For PtSn4 (Ccce), the strain along [001] under uniaxial stress that gives a volume per atom of 23.613 Å³, within 0.030 Å³, is sought with PBEsol calculations in the unnamed plane-wave code. Available settings for runs: -3, -1.5, 0, +1.5 and +3 %, and none in between.

At +3 %, the result is 23.828 Å³. The value so far is too high. Since stretching a crystal usually gives it more volume, the next run uses 0 %, which gives 23.440 Å³. The last two runs, joined by a straight line, point to about +1.3 %. +1.5 % is the closest available and gives 23.613 Å³. That is close enough to 23.613 Å³, within tolerance, so no further run is made.